Finding the pressure that gives Li5NCl2 (R-3m) a chosen minimum optical phonon frequency

Using VASP with PBEsol, runs at several values of the pressure are made until the minimum optical phonon frequency of Li5NCl2 (R-3m) is within 2 cm⁻¹ of 121 cm⁻¹. Runs are available only at the following settings: 0, 3, 6 and 12 GPa.

Starting at 0 GPa, the calculation gives 105 cm⁻¹. The search started at one end of the range of settings. That first value was too low, so the search has to head the other way. Trying 3 GPa gives 120 cm⁻¹. That falls within the tolerance, which completes the search in two runs.